Candidates are calculated one after another until one has a density of 19.46 g/cm³, within 0.20 g/cm³. The pool holds 12 crystals that contain nickel. The method is SevenNet-l3i5 in SevenNet.

Already known for all candidates is the mean atomic mass. It appears in the table.

```
candidate       structure  mean atomic mass (u)
ZrNi2Si2           I4/mmm                    53
Ni7Au              P4/mmm                    76
NiIr3          Cu3Au type                   159
HfTiNiSi2           I-4m2                    68
Ga2NiSe2S2             C2                    60
CoNi2Ru3Si3         I-4m2                    63
Ni2Pd2Si3Ge            Pm                    61
NiIrRu2Ge2          P-4m2                   100
Ni5AuSn6              R-3                   100
CoNiAs2             P-3m1                    67
NiPd                 Pmmn                    83
AlCoNi       half-Heusler                    48
```

Among crystals that contain nickel, a higher mean atomic mass mostly goes with a higher density. This rule comes from earlier results. It is used to pick the next candidate. Candidate one is Ga2NiSe2S2. The calculated value is 4.47 g/cm³. This is below the target. The next candidate should have a higher mean atomic mass. The choice is NiIr3 (159 u), which gives 19.35 g/cm³. The crystal matches the target within the tolerance. No further candidates are needed.